Using r2SCAN in GPAW 26.7.0, runs at several settings of share of Mg replaced by Zn are made until the formation energy of Mg3Al2N4 (C2/c) lies within 0.0200 eV/atom of -0.8425 eV/atom. The setting must be one of 0, 16.7, 50, 83.3 and 100 %, as no other runs are possible.

To begin, 0 % is tried, giving -1.1238 eV/atom. Result of the first run: too low, at an extreme setting. That leaves the settings on one side only. Next: 50 %, which gives -0.8495 eV/atom. That result is close enough to the target of -0.8425 eV/atom, and the search stops after two runs.